The search looks among 10 crystals of four elements for one with a maximum zone-centre phonon frequency without LO shift of 309.64 cm⁻¹ ± 20.00 cm⁻¹. Candidates are calculated one by one with BEEF-vdW in VASP 6.6.1.

Known values of mean atomic mass for all candidates:

| candidate | mean atomic mass (u) |
|---|---|
| Mg2NbAlO6 (Fm-3m) | 26 |
| AlGaIn2S4 (I-42m) | 57 |
| GaBAsP (R3m) | 47 |
| MgBeSi2As4 (I-4) | 49 |
| AlGaIn2As4 (P-4m2) | 78 |
| Mg2Al2Te2S3 (P-3m1) | 50 |
| NbAlPb2O6 (Fm-3m) | 63 |
| TiAlWMo (P4mm) | 89 |
| BaBiAsO6 (P312) | 57 |
| TiNbAlW (P4mm) | 88 |

Earlier results for crystals of four elements show that those with a higher mean atomic mass mostly have a lower maximum zone-centre phonon frequency without LO shift. This guides the choice of candidates.

First, GaBAsP is calculated. Its maximum zone-centre phonon frequency without LO shift is 696.21 cm⁻¹. Above target, so the search moves to TiNbAlW, with a higher mean atomic mass (88 u), and obtains 306.00 cm⁻¹. With this result the crystal in question is found, after two runs.